**Picking a crystal from films that contain gallium by its ionisation energy**

Which of 10 films that contain gallium had an ionisation energy of 7.110 eV, within 0.040 eV? To find out, we calculated the ionisation energy of one candidate at a time, using PBEsol in GPAW 26.7.0. Before these calculations, the crystal structures had been relaxed with r2SCAN. The following table shows the band gap for each candidate, taken from earlier calculations.

<table>
<tr><th>candidate</th><th>crystal structure</th><th>film</th><th>band gap (eV)</th></tr>
<tr><td>GaIn2SbAs2(010)</td><td>Imm2</td><td>12.9 Å</td><td>0.6</td></tr>
<tr><td>Ga2O3(0001)</td><td>R-3c</td><td>6.7 Å</td><td>3.0</td></tr>
<tr><td>GaInSbP(11-20)</td><td>P3m1</td><td>6.3 Å</td><td>0.3</td></tr>
<tr><td>AlGa4P5(100)</td><td>Imm2</td><td>3.9 Å</td><td>2.0</td></tr>
<tr><td>GaBP2(11-20)</td><td>R3m</td><td>3.5 Å</td><td>1.5</td></tr>
<tr><td>AlGaIn2P4(010)</td><td>Cm</td><td>10.1 Å</td><td>1.1</td></tr>
<tr><td>Ga2In2SbAs3(010)</td><td>Cm</td><td>8.4 Å</td><td>1.0</td></tr>
<tr><td>GaInTeS2(010)</td><td>Imm2</td><td>7.5 Å</td><td>1.9</td></tr>
<tr><td>Ga3In2As5(010)</td><td>Cm</td><td>4.1 Å</td><td>1.6</td></tr>
<tr><td>GaInAs2(11-20)</td><td>P3m1</td><td>4.1 Å</td><td>1.7</td></tr>
</table>

From earlier results we knew that, for films that contain gallium, the ionisation energy mostly rose with the band gap. So when we needed a higher ionisation energy, we looked at candidates with a larger band gap.

We started with GaBP2(11-20). Its ionisation energy was 5.517 eV. This was too low, so next we chose a crystal with a larger band gap: AlGa4P5(100), whose band gap is 2.0 eV. It gave 5.743 eV. We were below the target. Following the rule of thumb, we tried Ga2O3(0001), whose band gap of 3.0 eV is larger. The result was 7.112 eV. The value lay within the tolerance, so this crystal was the one, and the search was complete after three runs.